Selecting one of the crystals that contain gallium by its band gap

The band gap is to be calculated with mBJ in VASP, one crystal at a time, until one of 12 crystals that contain gallium is found with a value of 0.86 eV, within 0.20 eV. Structural relaxation was not part of these runs. It had been done before, with PBE.

The table gives the known mean atomic mass of all candidates.

| candidate | structure | mean atomic mass (u) |
|---|---|---|
| Al3GaO6 | R-3 | 24.67 |
| GaIn5As5P | Cm | 87.45 |
| GaInS3 | R3c | 56.14 |
| AlGa2SbP2 | P3m1 | 58.36 |
| Li2GaInO4 | C222_1 | 32.80 |
| GaInTe2 | I222 | 109.94 |
| GaInN2 | P-4m2 | 53.14 |
| Ga2PN | P-4m2 | 46.11 |
| ScGaSi2O7 | C2 | 25.71 |
| GaBAs2 | Pmn2_1 | 57.59 |
| Cs2GaBSe6 | P2_1 | 82.02 |
| GaIn2BiSe6 | R3 | 98.22 |

The choice of candidates is guided by a trend seen in earlier results for crystals that contain gallium: where the mean atomic mass is higher, the band gap is mostly smaller.

Starting with GaInN2, the calculated band gap is 1.27 eV. Because the last result exceeds the target, AlGa2SbP2 is taken next for its higher mean atomic mass of 58.36 u. Its result is 0.48 eV. Assuming a linear relation through the last two results, the target corresponds to a mean atomic mass of about 55.85 u. The remaining candidate closest to this is GaInS3, with a mean atomic mass of 56.14 u, and it yields 1.36 eV. The result lies above the target, which points to a higher mean atomic mass. The next candidate is GaBAs2, with 57.59 u, and it gives 0.99 eV. The result matches the target of 0.86 eV within the tolerance, and this crystal is the one sought. The search ends after four runs.